At what share of Ti replaced by V does the density of TiFe (CsCl type) reach 7.331 g/cm³, within 0.050 g/cm³? Calculations with PBEsol in VASP answer this. Calculations can be done for 0, 33.3, 66.7 and 100 % and for no other setting.

The first run, at 100 %, gives 7.751 g/cm³.
The result is too high, and the first run sat at the edge of the range. So only one direction is left. Running 33.3 % gives 7.236 g/cm³.
Since the target falls between the values at 33.3 % and 100 %, 66.7 % comes next. This gives 7.487 g/cm³.
Between 33.3 % and 66.7 % there is no further setting to try. Their results enclose 7.331 g/cm³ but lie outside the tolerance. 33.3 % comes closest, with 7.236 g/cm³. Interpolating gives roughly 46 %.